Films with (111) faces screened for ionisation energy

The task is to find, among 13 films with (111) faces, one with an ionisation energy of 7.69 eV, within 0.10 eV. Candidates are calculated one by one with PBE in Quantum ESPRESSO 7.5.

The band gap of every candidate has been calculated before. These values appear in the table.

```
candidate,crystal structure,film,band gap (eV)
Cs2SnCl6(111),Fm-3m,12.4 Å,2.7
SrH2(111),fluorite,6.8 Å,2.2
Rb2TiCl6(111),Fm-3m,5.9 Å,2.3
Cs2SnI6(111),Fm-3m,7.0 Å,0.7
C(111),diamond,"14.4 Å, H-capped",2.7
MgTe2(111),Pa-3,12.3 Å,0.7
Cd3Br2F4(111),–,"10 Å, Br at the surface",2.0
Cd3Cl2F4(111),–,"10 Å, Cl at the surface",2.8
CaF2(111),fluorite,15.7 Å,6.7
Si4Br(111),–,"13 Å, H-capped, Br at the surface",0.8
BaCl2(111),fluorite,8.5 Å,5.3
Si(111),diamond,"9.4 Å, H-capped",1.1
Si4H(111),–,"13 Å, H-capped, H at the surface",1.0
```

We rely on a trend seen in films with (111) faces. There, the ionisation energy is mostly higher when the band gap is larger. The trend applies only to films with (111) faces. First comes Si4Br(111). The calculated ionisation energy is 5.36 eV. Too low. Next comes BaCl2(111), whose band gap is larger at 5.3 eV. Its result is 7.07 eV. The value falls short. A larger band gap should help, so CaF2(111) (6.7 eV) is next. It gives 8.06 eV. The range from 5.3 eV to 6.7 eV is where the wanted band gap should lie. That range follows from the results so far and the rule that guided the search. It contains no untried candidate. The closest result was 8.06 eV, for CaF2(111). The search ends here without a match.